The task is to find the biaxial strain in the (010) plane at which the strain normal to the plane of NaCuH2S2 (Pccm) reaches 0.938 %, within 0.090 %. PBE calculations in SIESTA 5.4.2 provide the answer. We can run calculations only at -1, -0.5, +0.5 and +1 %.

Starting at -0.5 %, the result is 0.471 %. The current result is too low, and a crystal that is stretched in a plane usually gets thinner across it. The search therefore tries -1 % next and obtains 0.927 %. That result meets the tolerance, and the search ends after two runs.